This search covers 12 crystals that contain platinum. The goal is a static permittivity of 24.7 within 0.8, and we calculate candidates one at a time using PBE in Quantum ESPRESSO 7.5.

From earlier calculations, the minimum direct gap is already known for every candidate:

| candidate | structure | minimum direct gap (eV) |
|---|---|---|
| CaPtF6 | R-3 | 2.539 |
| ZnPtF6 | R-3 | 1.961 |
| TiPtSn | half-Heusler | 1.450 |
| HfPtSn | half-Heusler | 1.860 |
| K2PtCl4 | P4/mmm | 1.841 |
| K2PtH6 | Fm-3m | 4.131 |
| CdPtF6 | R-3 | 2.046 |
| CsRbPtCl6 | F-43m | 1.938 |
| TiPtSi | half-Heusler | 1.743 |
| Cs2PtCl6 | Fm-3m | 2.004 |
| TiPtGe | half-Heusler | 1.728 |
| ZrPtSi | half-Heusler | 1.878 |

Among crystals that contain platinum, a larger minimum direct gap has mostly gone with a lower static permittivity in earlier results. We use that to guide the choice.

1. Our first calculation is for CsRbPtCl6 and gives 6.8.
2. Too low a value calls for a smaller minimum direct gap. The candidate TiPtSn, with 1.450 eV, is calculated next and gives 26.4.
3. A straight line through the last two results puts the target at a minimum direct gap of about 1.492 eV. Of the candidates left, TiPtGe comes nearest (1.728 eV), and it gives 24.8.

That matches the target of 24.7, and the search ends after three runs.